Screening films with (11-20) faces for a target surface energy

One at a time, candidates from 11 films with (11-20) faces are calculated with PBE in VASP, until one shows a surface energy of 1.3 J/m² within 0.1 J/m². The candidates and their mean nearest-neighbour distance, as found in earlier calculations, are as follows.

```
candidate,crystal structure,film,mean nearest-neighbour distance (Å)
ZnCdO2(11-20),R3m,5.1 Å,1.972
KInS2(11-20),R-3m,3.9 Å,2.689
MgZnCdO3(11-20),P3m1,10.1 Å,1.988
In5Sb2As2P(11-20),R3m,4.5 Å,2.655
LiTaO3(11-20),R3c,7.8 Å,1.914
TlSbTe2(11-20),R-3m,6.7 Å,3.133
Al5As2P3(11-20),R3m,4.0 Å,2.332
Sb(11-20),R-3m,6.6 Å,2.806
Al3GaSb4(11-20),R3m,8.8 Å,2.683
HfSiC2(11-20),R3m,6.6 Å,1.924
Sr2Ag2PbAs(11-20),P-6m2,7.1 Å,2.863
```

The choice is guided by a trend seen in earlier results for films with (11-20) faces: those with a larger mean nearest-neighbour distance mostly show a lower surface energy. First, Sb(11-20) is calculated. Its surface energy is 0.4 J/m². Since the value is too low, the search turns to a smaller mean nearest-neighbour distance, choosing LiTaO3(11-20) (1.914 Å). It gives 1.3 J/m². At 1.3 J/m², LiTaO3(11-20) meets the target, and the search is complete after two runs.